### Searching films that contain titanium for a target ionisation energy

The aim was to find, among 14 films that contain titanium, a crystal with an ionisation energy of 7.84 eV within 0.10 eV. Calculations used r2SCAN in the unnamed code, one candidate after another. We list below the band gap of each candidate. The values come from earlier calculations.

```
candidate          crystal structure    film  band gap (eV)
TiSiC2(11-20)                   P3m1   8.0 Å          0.885
ZrTiO4(100)                   Pmn2_1   5.8 Å          4.595
TiNiGe(110)             half-Heusler   7.9 Å          0.172
TiO2(101)                   I4_1/amd  10.5 Å          2.928
TiAlBi2O6(11-20)                 R-3  11.1 Å          1.550
BaTiAg2S4(010)                  I222  10.5 Å          1.046
Ti2Pt2SiGe(11-20)                R3m  10.4 Å          0.211
Ti2GeSnO8(001)                  Immm   9.8 Å          1.808
BaTiS4(001)                     C2/c  13.9 Å          1.569
SrCaTi2O6(100)                 I-42m   5.4 Å          3.640
Sr2TiSnO6(100)                  I4/m   8.5 Å          2.994
Li2TiF6(001)                P4_2/mnm   9.1 Å          5.175
HfTiNi2Sn2(110)               Pmn2_1   3.8 Å          0.223
Ti3Pb2O8(110)                   C2/m  10.6 Å          2.753
```

The choice of candidates followed a trend from earlier results for films that contain titanium. In these, the band gap and the ionisation energy mostly rise together.

The first calculation, for Li2TiF6(001), gives 8.85 eV. To lower the result, we chose SrCaTi2O6(100), whose band gap is smaller (3.640 eV). This gives 5.80 eV. A straight line through the last two results puts the target at a band gap of about 4.667 eV. Of the remaining candidates, ZrTiO4(100) comes nearest (4.595 eV). It gives 7.82 eV. It is therefore the crystal we were looking for. The search took three runs.